The aim here is to find the biaxial strain in the (0001) plane at which the density of LiTi2BiO6 (R3) reaches 6.111 g/cm³, within 0.020 g/cm³. This is done with calculations using PET-OMAD-S in UPET 0.3.1. It should be kept in mind that runs are possible only at -1.5, 0, +1.5 and +3 %.

A first run is made at 0 %, and it gives 5.991 g/cm³. At this stage the value is too low. Since stretching a crystal usually lowers its density, the search moved to -1.5 %, and the calculation there gave 6.117 g/cm³.

The result is within the tolerance, so the search is complete after two runs. Interpolation between the runs gives about -1.43 % as the setting for exactly 6.111 g/cm³.